## Finding a crystal with a chosen minimum direct gap among sheets that contain sulfur

Which of 12 sheets that contain sulfur has a minimum direct gap of 1.78 eV, within 0.05 eV? We calculate the minimum direct gap one candidate at a time with PBE+D3(BJ) in the unnamed plane-wave code. Values of the mean nearest-neighbour distance from earlier calculations are available for all candidates and appear in the table that follows.

| candidate | form | mean nearest-neighbour distance (Å) |
|---|---|---|
| SnSeS | 5 layers | 2.6374 |
| W2MoSeS5 | 2 layers | 2.4170 |
| Ga3SeS2 | 2 layers | 2.3683 |
| MoSeS | 3 layers | 2.4402 |
| PtSnS4 | single layer | 2.4297 |
| W2Se3S | single layer | 2.4707 |
| Sn4Se7S | 2 layers | 2.6904 |
| WMoS4 | 4 layers | 2.4026 |
| W4SeS7 | single layer | 2.4199 |
| WS2 | turned 180°, S over S | 2.4093 |
| ZrHf2Te2S4 | single layer | 2.6168 |
| Hf2Se3S | 3 layers | 2.6133 |

The choice of candidates was guided by earlier results for sheets that contain sulfur, in which a larger mean nearest-neighbour distance mostly came with a smaller minimum direct gap.

Starting with ZrHf2Te2S4, the calculated minimum direct gap is 1.08 eV.

Since the result lies below the target, we turn to a crystal with a smaller mean nearest-neighbour distance, namely W2Se3S (2.4707 Å), which yields 1.67 eV.

A linear estimate from the last two results places the target near a mean nearest-neighbour distance of 2.4435 Å, so we take MoSeS, the closest remaining candidate at 2.4402 Å, which yields 1.33 eV.

The result for MoSeS moved away from the target, against the rule of thumb, so the mean nearest-neighbour distance is not all that counts. The search continues. With the result too low, the search moves to Ga3SeS2, whose mean nearest-neighbour distance of 2.3683 Å is smaller, and obtains 1.81 eV.

That places it within the tolerance, and the search concludes after four runs.